Sought: the biaxial strain in the (001) plane that gives NbO (Pm-3m) an in-plane stress of -5.58 GPa ± 1.00 GPa. Method: PBE. Program: VASP 6.6.1. Calculations are available only at -2, -1, +1 and +2 %.

At +1 %, the calculation yields 5.47 GPa.

It is known that more stretching needs more tensile stress. As the value so far is too high, the search continued with -1 %. The result was -6.21 GPa.

This satisfies the tolerance for the target value -5.58 GPa, and the search ends after two runs.